Among 16 crystals that contain tantalum, I searched for one with a transverse speed of sound of 2.86 km/s, to within 0.06 km/s, calculating candidates one by one with PBEsol in the unnamed plane-wave code. For each candidate the table gives the known mean atomic mass.

| candidate | structure | mean atomic mass (u) |
|---|---|---|
| TaNbP2 | Pc | 84.0 |
| Ta3NbC2 | P3m1 | 110.0 |
| Ta3Ir | Pm-3n | 183.8 |
| Na2TaNbO6 | P4/mmm | 41.6 |
| TaMoN2 | Imm2 | 76.2 |
| TaMo2 | P4/mmm | 124.3 |
| TaNbC2 | P-4m2 | 74.5 |
| Ta3VO10 | P1 | 53.8 |
| ZrTa2MoSi2 | Fmm2 | 100.9 |
| Hf3TaSiGe | Aem2 | 136.2 |
| TaWMo2N4 | Pmm2 | 76.6 |
| Ta2SiC | Pmm2 | 100.5 |
| Ta4NbC5 | P-6m2 | 87.7 |
| Ti2TaBi | P4/mmm | 121.4 |
| Ta3NbC4 | Cmmm | 85.5 |
| TaW2Mo | F-43m | 161.1 |

The choice is guided by earlier results for crystals that contain tantalum, where a higher mean atomic mass has mostly come with a lower transverse speed of sound. The first run, on ZrTa2MoSi2, gives 3.25 km/s. To bring the value down I go to a higher mean atomic mass: TaMo2 at 124.3 u gives 2.89 km/s. The result is close enough to 2.86 km/s, which makes this the crystal I was after.